# Which crystal to pick among crystals that contain beryllium for a target density

Using PBE in VASP, the density was calculated for one candidate at a time, to find which of 13 crystals that contain beryllium reaches 2.1 g/cm³, within 0.2 g/cm³. The candidates are listed below together with their mean atomic mass, which was already available.

<table>
<tr><th>candidate</th><th>mean atomic mass (u)</th></tr>
<tr><td>Zn2BeTe3 (P4/mmm)</td><td>87.1</td></tr>
<tr><td>SmBeB4 (P6/mmm)</td><td>33.8</td></tr>
<tr><td>BeTe (rock salt)</td><td>68.3</td></tr>
<tr><td>Be2CdSe3 (Cmc2_1)</td><td>61.2</td></tr>
<tr><td>Be2S (Fmmm)</td><td>16.7</td></tr>
<tr><td>HfBe3 (Cu3Au type)</td><td>51.4</td></tr>
<tr><td>Be3TeSe2 (I4/mmm)</td><td>52.1</td></tr>
<tr><td>ZnBe2Te5 (I4/mmm)</td><td>90.2</td></tr>
<tr><td>Zn2BeTe3 (P2_1)</td><td>87.1</td></tr>
<tr><td>Be2S3 (I4/mmm)</td><td>22.8</td></tr>
<tr><td>Be4Ga2C (C2/m)</td><td>26.8</td></tr>
<tr><td>Be2Cd2S (Pmmm)</td><td>55.0</td></tr>
<tr><td>BeAg2F4 (I4/mmm)</td><td>43.0</td></tr>
</table>

Among crystals that contain beryllium, a higher mean atomic mass has mostly gone with a higher density in earlier results, and the search uses this. The search begins with BeTe, which gives 5.8 g/cm³. Since the value is too high, the next candidate should have a lower mean atomic mass. That is Be2S, at 16.7 u, and it yields 2.0 g/cm³. That matches the target of 2.1 g/cm³, and the search ends with this crystal.